This section traces a search for the pressure at which the volume per atom of ZrH (P4_2/mmc) equals 12.8 Å³, within 0.1 Å³, based on PBE calculations performed in VASP 6.6.1. It should be kept in mind that the calculations were restricted to 0, 3, 6 and 12 GPa.

The first run, at 12 GPa, gives 12.0 Å³. The current value is too low, and the physics offers a clear guide here: pressure lowers the volume per atom. Following this, the search turns to 3 GPa, where the value is 12.8 Å³. With the result now inside the tolerance, the search ends. It required two runs in all.